The task is to find, among 14 crystals of three elements, a crystal whose elastic constant C33 is 210 GPa, within 10 GPa. Each candidate is calculated in turn with MACE-MPA-0 as implemented in MACE 0.3.16.

The table below lists the mean nearest-neighbour distance of the candidates, as obtained in earlier calculations.

| candidate | structure | mean nearest-neighbour distance (Å) |
|---|---|---|
| MnBeN2 | P6_3/mmc | 1.93 |
| Fe2Co2Ni | R3m | 2.49 |
| CoCu2Mo | P4mm | 2.56 |
| CrAl2B6 | R-3m | 1.89 |
| InCu3O2 | R-3m | 1.94 |
| Ge2SnC3 | P3m1 | 1.90 |
| Ta3Cr3C4 | P3m1 | 2.08 |
| In2Ag3Sn | P4/mmm | 3.08 |
| In7As2P5 | R3m | 2.60 |
| TiTaN2 | R-3m | 2.15 |
| Zr6TiTe2 | P-62m | 2.86 |
| MnCo4Ni3 | P-4m2 | 2.49 |
| InPt2Ir | P4/mmm | 2.84 |
| LuY2N3 | P-3m1 | 2.42 |

Among crystals of three elements, a larger mean nearest-neighbour distance has mostly gone together with a lower elastic constant C33 in earlier results, and the choice of candidates is guided by this.

The search begins with Fe2Co2Ni. Its elastic constant C33 is 330 GPa. This is too high, so a crystal with a larger mean nearest-neighbour distance comes next: Zr6TiTe2, whose mean nearest-neighbour distance is 2.86 Å. It gives 144 GPa. A straight line through the last two results puts the target at a mean nearest-neighbour distance of about 2.73 Å. Of the crystals left, InPt2Ir comes nearest, with 2.84 Å, and gives 268 GPa. The search ends here without a match for the target of 210 GPa. The results obtained so far, read alongside the guiding rule, indicate that the wanted crystal should have a mean nearest-neighbour distance between 2.84 Å and 2.86 Å. No candidate that remains untried has a mean nearest-neighbour distance in this interval. Of the crystals computed, InPt2Ir came closest, with a value of 268 GPa.